I wanted to find the biaxial strain in the (001) plane at which Mg2TeSe (I-42d) had a volume per atom of 30.219 Å³, to within 0.050 Å³, and ran vdW-DF-cx calculations in SIESTA to find it. The set of settings open to calculation was -2.4, -1.2, 0, +1.2 and +2.4 %, and nothing else.

I started at 0 %, which gave 30.323 Å³. Since stretching a crystal usually gives it more volume and the current value was too high, the next run went to −2.4 %. That run gave 29.802 Å³. The target was bracketed by the runs at −2.4 % and 0 %. A run at −1.2 %, between those, gave 30.075 Å³. The search ended without a match. 30.219 Å³ lay between the results for the neighbouring settings −1.2 % and 0 %, yet both missed it by more than the tolerance. I reported 0 %, which gave 30.323 Å³, as the closest. Linear interpolation between the two put the target at roughly −0.5 %.